Picking a crystal by density of states near the Fermi level among crystals that contain iron

The goal is a density of states near the Fermi level of 0.525 states/eV per atom, within 0.030 states/eV per atom. There are 12 crystals that contain iron to choose from, and each is calculated with PBE in VASP 6.6.1 only when needed. Earlier calculations give the mean nearest-neighbour distance of each candidate, listed in the table below.

| candidate | mean nearest-neighbour distance (Å) |
|---|---|
| Sc2FeNiO6 (R3) | 1.98 |
| FeNi3 (C2/m) | 2.50 |
| FeNi2Ir (Pmm2) | 2.53 |
| Fe4Co3Ni (Im-3m) | 2.46 |
| Mn3FeGe4 (R3) | 2.41 |
| YFeCu (Imma) | 2.70 |
| Fe2CoPd (P-6m2) | 2.53 |
| La2FeMoPb2 (P-4m2) | 2.96 |
| Fe2Co3Pt3 (P-4m2) | 2.61 |
| Y2MnFeO6 (Fm-3m) | 2.05 |
| Fe3CoPt4 (C2/m) | 2.67 |
| FeS (Pnma) | 2.22 |

In earlier results for crystals that contain iron, crystals with a larger mean nearest-neighbour distance mostly show a higher density of states near the Fermi level. That is the rule used here to select candidates.

Starting with Fe2Co3Pt3, the result is 0.826 states/eV per atom.

Since the result is too high, we pick a crystal with a smaller mean nearest-neighbour distance, namely Mn3FeGe4 (2.41 Å), and get 0.526 states/eV per atom.

This crystal matches the target of 0.525 states/eV per atom within the tolerance, so it is the one we were looking for.